The question is at which pressure the lattice parameter c of HfSe2 (CdI2 type) reaches 5.8973 Å, within 0.0100 Å. Calculations with PBE+D3(BJ) in GPAW 26.7.0 are used to answer it. Runs can be carried out at 0, 1, 2 and 4 GPa, and at no other setting.

Starting at 0 GPa, the calculation returns 6.0664 Å. So far the value is too high. The relevant fact is that pressure usually shortens the lattice parameters. Accordingly, 1 GPa is tried next. Its result is 5.9732 Å. A linear estimate from the last two results points to about 1.8 GPa. The closest setting that can be used is 2 GPa. It yields 5.8993 Å. This lies within the tolerance of the target, and the search ends.